A step-by-step screen of crystals of space group R-3 for a wanted minimum direct gap

The task is to pick out, from 9 crystals of space group R-3, one that has a minimum direct gap of 3.6 eV within 0.1 eV. We calculate the minimum direct gap for a single candidate at a time with rVV10, run in VASP 6.6.1. For each candidate the mean atomic mass is known in advance, as the following table shows.

| candidate | mean atomic mass (u) |
|---|---|
| FeCl3 | 40.55 |
| CrCl3 | 39.59 |
| ZrCu2Cl6 | 47.89 |
| FeBr3 | 73.89 |
| AlCl3 | 33.33 |
| Cu2SnCl6 | 50.94 |
| SiBiTe3 | 123.97 |
| MnSbS3 | 54.58 |
| MgPSe3 | 58.44 |

For crystals of space group R-3, earlier results suggest that a higher mean atomic mass usually goes together with a smaller minimum direct gap. This gives us a useful hint about which candidate to try next. We begin with FeBr3, whose minimum direct gap comes out as 0.4 eV. Since the result is too low, the next candidate should have a lower mean atomic mass. AlCl3, at 33.33 u, gives 5.1 eV. A linear estimate from the last two results gives a mean atomic mass of about 46.27 u. The closest remaining candidate is ZrCu2Cl6, at 47.89 u. The result is 1.6 eV. From a linear estimate based on the last two results, the target lies at a mean atomic mass of about 39.57 u. Among those left, CrCl3 is nearest (39.59 u) and gives 1.9 eV. This is where the search finishes, and it finishes without finding the crystal we wanted. From what we have learned so far, and following the rule behind the search, its mean atomic mass ought to fall between 33.33 u and 39.59 u. None of the remaining candidates has a mean atomic mass in that interval, so no further runs are needed. For reference, the best result came from AlCl3, at 5.1 eV.